We want the biaxial strain in the (0001) plane at which Mg4TeSeS2 (P3m1) has a mean nearest-neighbour distance of 2.518 Å, give or take 0.002 Å. The runs below use PBE in VASP 6.6.1. For this one, runs can be done at -4.5, -3, -1.5 and 0 % and nowhere in between.

At −3 % the result is 2.507 Å.

At this point the result is too low. The physics helps here: stretching a crystal usually moves its atoms apart. So −1.5 % is the sensible next step, and it returns 2.518 Å. That meets the target within the tolerance, and the search ends here.